The task is to find, among 11 crystals of space group R-3, a crystal whose elastic constant C33 is 232.6 GPa, with a tolerance of 7.0 GPa. Each candidate is calculated in turn using MACE-MPA-0+D3(BJ) in MACE. Previous calculations provide the mean nearest-neighbour distance of each candidate, and the table below gathers them together.

| candidate | mean nearest-neighbour distance (Å) |
|---|---|
| ScGaO3 | 1.98 |
| ScAlO3 | 1.92 |
| LaTaPb2O6 | 2.17 |
| Al3InO6 | 1.89 |
| ScInO3 | 2.09 |
| La2SnPbO6 | 2.19 |
| YAlO3 | 1.97 |
| CaPbO3 | 2.18 |
| Li2TaVO6 | 1.92 |
| Li2TaNbO6 | 1.98 |
| Li2NbBiO6 | 1.99 |

Earlier results for crystals of space group R-3 show that those with a larger mean nearest-neighbour distance mostly have a lower elastic constant C33. This guides the choice of the next candidate.

1. We start with ScAlO3. Its elastic constant C33 is 324.2 GPa.
2. That is too high, so the next candidate is a crystal with a larger mean nearest-neighbour distance: ScInO3, whose mean nearest-neighbour distance is 2.09 Å. It gives 234.5 GPa.

That matches the target, 232.6 GPa, and the search ends here.